## Which of the crystals with the Heusler structure has the wanted minimum optical phonon frequency

The target is a minimum optical phonon frequency of 158.70 cm⁻¹, within 4.00 cm⁻¹. There are 9 crystals with the Heusler structure to choose from. Each is calculated in turn with vdW-DF-C09 in SIESTA 5.4.2. The mean nearest-neighbour distance of every candidate is known from earlier calculations. We list them below.

```
candidate  mean nearest-neighbour distance (Å)
Ta2RuRe                                 2.7382
Cs2HgSe                                 3.6033
V2RuRe                                  2.5963
MgCdAg2                                 2.8612
MgInAg2                                 2.8928
LaMgAg2                                 3.0904
MgScAg2                                 2.8830
MgAlAg2                                 2.7999
Cs2HgS                                  3.5364
```

Earlier results for crystals with the Heusler structure show a trend. Those with a larger mean nearest-neighbour distance mostly have a lower minimum optical phonon frequency. We use this to guide the choice. MgAlAg2 is the first candidate. It gives 103.89 cm⁻¹. Since the value is too low, we move to a smaller mean nearest-neighbour distance. The candidate is V2RuRe (2.5963 Å), which gives 167.87 cm⁻¹. A straight line through the last two results puts the target at a mean nearest-neighbour distance of about 2.6255 Å. Of the candidates left, Ta2RuRe comes nearest, with 2.7382 Å. It gives 159.23 cm⁻¹. This crystal meets the target. The search took three runs.